## Choosing the strain along [100] under uniaxial stress that gives Ni2AsBr (P-4m2) its target volume per atom

The volume per atom of Ni2AsBr (P-4m2) is to be brought to 17.585 Å³, within 0.020 Å³, by choosing the strain along [100] under uniaxial stress. Each run is an AM05+U calculation in VASP 6.6.1. We may carry out runs at 0, +1.2, +2.4 and +3.6 % and at no intermediate or additional settings.

At +1.2 % the result is 17.716 Å³. At present the value is too high. It is known that stretching a crystal usually gives it more volume, so the search moves to 0 %. This gives 17.588 Å³. That lies within the tolerance, and the search is complete after two runs.